### A target volume per atom among crystals of space group Pm that contain nitrogen

Among 9 crystals of space group Pm that contain nitrogen, we look for a volume per atom of 11.84 Å³ within 0.10 Å³, computing each candidate with rSCAN in VASP.

The following table gives the known mean atomic mass of each candidate:

```
candidate    mean atomic mass (u)
Al3Ga3In2N8                    39
Ga3In2Sb3N8                    57
Al2GaInN4                      37
ScAlGa2N4                      33
ScAlGaInN4                     39
ScGaIn2N4                      50
YGaIn2N4                       56
ScAlIn2N4                      45
AlGaIn2N4                      48
```

Earlier results for crystals of space group Pm that contain nitrogen show that those with a higher mean atomic mass mostly have a larger volume per atom. This guides the choice of the next candidate.

Candidate one is AlGaIn2N4, which yields 13.17 Å³.

This is too high, so we take a crystal with a lower mean atomic mass next: Al3Ga3In2N8, whose mean atomic mass is 39 u. It gives 11.99 Å³.

Too high. Next comes Al2GaInN4, with a lower mean atomic mass of 37 u. We obtain 11.81 Å³.

This crystal matches the target of 11.84 Å³, and the search stops after three runs.